Which of 11 crystals of four elements has an elastic constant C11 of 315.86 GPa, within 9.00 GPa? The elastic constant C11 is calculated with SevenNet-l3i5 in SevenNet 0.13.0, one candidate at a time.

Earlier calculations give the volume per atom of each candidate:

```
candidate    structure  volume per atom (Å³)
In2Pd3PCl          R3m                19.355
Li2NbSbS6          R-3                20.143
RbLaZr2O6       P4/mmm                14.735
Mn3CoNiPt         P4mm                13.161
AlAg2BSe4          I-4                22.508
CaZrPd2Sn2         R3m                23.726
NaHf2BiO6        Fm-3m                13.884
YCd4PO4         P4/mmm                16.937
ZrZn2GeO6           R3                11.063
VFeNiGe          F-43m                11.914
Hf3Nb3Al2C4       P3m1                14.485
```

Earlier results for crystals of four elements show that those with a larger volume per atom mostly have lower values of elastic constant C11. This guides the choice.

The first candidate is VFeNiGe, with an elastic constant C11 of 232.43 GPa. The value is too low, so ZrZn2GeO6 is tried next for its smaller volume per atom of 11.063 Å³. It gives 314.92 GPa. The search therefore ends here with the crystal sought.